Among 10 crystals of space group P4/mbm, we seek one with a band gap of 2.91 eV within 0.10 eV. The band gap is calculated for one candidate at a time with PBEsol in SIESTA 5.4.2. The crystal structures were relaxed beforehand with r2SCAN. Known values of mean atomic mass for the candidates are given below.

| candidate | mean atomic mass (u) |
|---|---|
| SrHfO3 | 62.82 |
| K3SiF7 | 25.31 |
| Lu2Pd2Pb | 154.00 |
| La2Ni2Sn | 102.78 |
| LuB2C2 | 44.12 |
| NaNbO3 | 32.78 |
| Ti3Si2 | 39.95 |
| K3SiBr7 | 64.06 |
| Hf3Si2 | 118.33 |
| K3SiCl7 | 35.78 |

Among crystals of space group P4/mbm, previous calculations indicate that a higher mean atomic mass generally accompanies a smaller band gap, and the selection is made accordingly.

The first candidate is Lu2Pd2Pb, with a calculated band gap of 0.00 eV. This result is too low, so a crystal with a lower mean atomic mass is chosen next: La2Ni2Sn, with a mean atomic mass of 102.78 u. It gives 0.00 eV. The result being too low, the search proceeds to Ti3Si2, whose mean atomic mass of 39.95 u is lower. It returns 0.00 eV. The value lies below the target. The next candidate, K3SiF7, has a lower mean atomic mass of 25.31 u and gives 6.21 eV. A linear estimate from the two most recent results suggests a mean atomic mass of approximately 33.09 u. The nearest remaining candidate is NaNbO3, with 32.78 u, which yields 1.54 eV. The search ends without a crystal meeting the target of 2.91 eV. Given the computed values and the selection rule, a suitable crystal should have a mean atomic mass in the range 25.31 u to 32.78 u, yet no untried candidate lies in that range. The nearest value, 1.54 eV, was obtained for NaNbO3.